For Al2SbP (P4/mmm), the pressure is to be found at which the mean nearest-neighbour distance comes to 2.704 Å, with a tolerance of 0.003 Å. The runs are done with PBE in GPAW 26.7.0. Runs can be performed at the following settings only: 0, 1.5, 3 and 6 GPa.

First, 0 GPa is tried. This gives 2.721 Å. It is known that pressure usually brings the atoms closer together. With the current value too high, the search was therefore moved to 3 GPa, which gave 2.687 Å. Linear estimation from the last two runs points to about 1.5 GPa, so 1.5 GPa is used as the nearest setting. This yields 2.704 Å. The target of 2.704 Å is reached within the tolerance. No further settings were tried.